This search looked for a crystal among 9 crystals of space group P4/mmm that contain palladium whose maximum zone-centre phonon frequency without LO shift was 229.3 cm⁻¹ to within 2.0 cm⁻¹. Each candidate was calculated separately with PET-OMat-S in UPET. The following values of volume per atom, one per candidate, came from earlier calculations.

| candidate | volume per atom (Å³) |
|---|---|
| Fe5Co2PdPt2 | 13.0 |
| Mn4Co3Pd | 12.5 |
| Ni3Pd | 12.0 |
| Fe3Pd2Pt | 13.9 |
| MnFeNi4Pd2 | 12.4 |
| NiPd2Sn | 15.4 |
| Fe5Co2Ni2Pd | 12.0 |
| FePd3 | 14.6 |
| Mn2ZnPd | 14.7 |

Candidates were picked using a trend seen in earlier results for crystals of space group P4/mmm that contain palladium, where those with a larger volume per atom mostly showed a lower maximum zone-centre phonon frequency without LO shift.

The search began with Ni3Pd, whose maximum zone-centre phonon frequency without LO shift came out as 269.7 cm⁻¹. To bring the value down toward the target, FePd3 was taken next for its larger volume per atom of 14.6 Å³. The result was 245.1 cm⁻¹. Since the last result exceeded the target, NiPd2Sn was tried next, as its volume per atom of 15.4 Å³ was larger. It gave 207.9 cm⁻¹. A straight line through the last two results gave about 14.9 Å³ for the volume per atom at the target. The candidate left closest to this was Mn2ZnPd, at 14.7 Å³, and it gave 225.4 cm⁻¹. The search ended without a match. Based on the results so far and the rule that guided the search, the wanted crystal was expected to have a volume per atom between 14.6 Å³ and 14.7 Å³, but none of the untried candidates fell in that range. The closest result was that of Mn2ZnPd, at 225.4 cm⁻¹.